# Matching the strain normal to the plane of TiN (rock salt) to a goal through the biaxial strain in the (110) plane

At what biaxial strain in the (110) plane does the strain normal to the plane of TiN (rock salt) come to 1.286 %, within 0.100 %? Calculations with RPBE in VASP answer this. The available settings are limited to -2, -1, +1 and +2 %.

The first run, at -1 %, gives 0.629 %.

Our current value is too low, and a crystal that is stretched in a plane usually gets thinner across it. The search therefore moves to -2 %, which gives 1.267 %.

This is close enough to the target, and no further runs are needed.